The task is to find, among 17 crystals that contain germanium, one with a minimum direct gap of 1.7 eV, to within 0.1 eV. Each candidate is calculated separately with rev-vdW-DF2 in VASP. Values of the formation energy for all candidates, known from earlier calculations, are given here.

| candidate | formation energy (eV/atom) |
|---|---|
| GeSnS2 (Pma2) | -0.449 |
| GePbO2 (Pc) | -1.338 |
| GeSn3O4 (P2_1) | -1.327 |
| Ge3SO6 (Cmcm) | -1.304 |
| Mg2CdGeO4 (Cm) | -1.783 |
| Ge6Sn2Se5S3 (Pm) | -0.345 |
| GeBiSbS4 (Cm) | -0.368 |
| Ge4Te3Se (Pmc2_1) | -0.129 |
| ScGeBi3Se7 (P3m1) | -0.624 |
| Ge2Sb2S5 (P-3m1) | -0.354 |
| Y2Ge2Te5 (P-3m1) | -0.791 |
| SrGeCl4 (P4/nmm) | -1.729 |
| GeBiSbTe4 (P2_1/m) | -0.152 |
| Ge4Te2SeS (P2_1/m) | -0.182 |
| GeSnI2Br2 (R3m) | -0.815 |
| Ga2Ge2O5 (P-3m1) | -1.344 |
| Ge8TeSe4S3 (Pm) | -0.265 |

Within crystals that contain germanium, the minimum direct gap has mostly been smaller where the formation energy is higher, according to earlier results. This rule, limited to crystals that contain germanium, steers the choice of candidates.

We begin with Ge4Te2SeS. Its minimum direct gap comes out as 0.5 eV.

Since the result lies below the target, we turn to a crystal with a lower formation energy. This is GeSnI2Br2, at -0.815 eV/atom, and it gives 1.7 eV.

The search ends with this crystal, after two runs.